Goal: an ionisation energy of 5.454 eV (within 0.020 eV) for Si3Ge (R3m), reached by changing the thickness of a hydrogen-capped film with (11-20) faces. Calculations were done with HSE06@PBE in GPAW. We did not relax the structures again. They had been relaxed earlier with PBEsol. Only the settings 3.9, 5.8, 7.8 and 9.7 Å were available for the runs.

Starting at 5.8 Å, we obtained 5.174 eV. The value was below the target. Since the direction was not yet known, we tried 9.7 Å next and got 4.966 eV. The last step went the wrong way, so the next run was at 3.9 Å, on the other side. It gave 5.459 eV. With 5.459 eV at 3.9 Å, the 5.454 eV target was reached in three runs.

The following table lists the runs in the order in which they were done.

```
thickness (Å)  ionisation energy (eV)
5.8                             5.174
9.7                             4.966
3.9                             5.459
```